Among 12 crystals of space group P6_3/mmc, we look for one with a mean nearest-neighbour distance of 1.4455 Å within 0.0500 Å. LDA calculations in SIESTA 5.4.2 handle one candidate after the other.

The mean atomic mass is available in advance for every candidate and appears in the table below.

```
candidate  mean atomic mass (u)
SnO2                         50
Nb2AlC                       56
BN                           12
HfSe2                       112
SiO2                         20
WB2                          68
GeO2                         35
LiSiPb                       81
YAl3                         42
InSe                         97
RbLiO                        36
CO2                          15
```

The search draws on a trend from earlier results: crystals of space group P6_3/mmc with a higher mean atomic mass mostly have a larger mean nearest-neighbour distance.

1. SiO2 comes first and gives a mean nearest-neighbour distance of 1.6021 Å.
2. Since the value is too high, we move to a lower mean atomic mass and calculate BN (12 u), which yields 1.4457 Å.

That matches the target of 1.4455 Å within the tolerance, and the search ends after two runs.